Which biaxial strain in the (11-20) plane gives Mg2TeS (P3m1) the wanted density

The aim is to find the biaxial strain in the (11-20) plane at which Mg2TeS (P3m1) has a density of 2.99 g/cm³, to within 0.01 g/cm³. Calculations use PBE in SIESTA. The setting can take the values -2, -1, 0, +1 and +2 %, and runs at intermediate settings are not possible.

At +2 %, the first result is 2.92 g/cm³.

Setting 0 % is tried next and gives 2.98 g/cm³. The choice follows from the last result being too low, since stretching a crystal usually lowers its density. The result is close enough to 2.99 g/cm³, and no further runs are needed.